**Adjusting biaxial strain in the (0001) plane to reach a set mean nearest-neighbour distance for In2AsN (P3m1)**

The mean nearest-neighbour distance of In2AsN (P3m1) is to be brought to 2.2934 Å (tolerance 0.0006 Å) by varying the biaxial strain in the (0001) plane. Each run uses PBEsol in VASP. Available settings for the runs: -1, -0.5, 0, +0.5 and +1 %. No other values can be run.

At 0 % the first run gives 2.2904 Å.

Current value: too low. Since stretching a crystal usually moves its atoms apart, the next setting is +0.5 %. Result: 2.2935 Å.

The run at +0.5 % gives 2.2935 Å, which meets the target. Runs made: two runs.